Screening crystals of space group P2/m by mean nearest-neighbour distance

Among 12 crystals of space group P2/m, one with a mean nearest-neighbour distance of 2.1908 Å, within 0.0200 Å, is wanted. The calculations are done with MACE-MPA-0 in MACE, candidate by candidate.

For every candidate, the mean atomic mass is already known. It is given in the following table.

<table>
<tr><th>candidate</th><th>mean atomic mass (u)</th></tr>
<tr><td>AlAgPt2Mo12</td><td>104.78</td></tr>
<tr><td>NaLiNb2N4</td><td>33.97</td></tr>
<tr><td>Sc5AlN6</td><td>27.98</td></tr>
<tr><td>TaNb3Se8</td><td>90.95</td></tr>
<tr><td>HfTiTa4Nb4C10</td><td>72.09</td></tr>
<tr><td>Pb4Te2SeS</td><td>149.38</td></tr>
<tr><td>BaZrAl4Si2Ge2</td><td>53.79</td></tr>
<tr><td>ZrPtP2Cl2</td><td>69.86</td></tr>
<tr><td>ZrNb2Mo3C6</td><td>53.08</td></tr>
<tr><td>Mn2Fe3Ni5</td><td>57.09</td></tr>
<tr><td>Ba4SnPbO8</td><td>71.66</td></tr>
<tr><td>OsMoTe2Se2</td><td>116.55</td></tr>
</table>

Among crystals of space group P2/m, earlier results suggest that the mean nearest-neighbour distance is mostly larger when the mean atomic mass is higher. The search makes use of this trend.

First, we calculate ZrNb2Mo3C6. The result is 2.2146 Å. Since the result is above the target, we look for a lower mean atomic mass. NaLiNb2N4, at 33.97 u, gives 2.1991 Å. That is close enough to 2.1908 Å, and the search among the crystals is complete.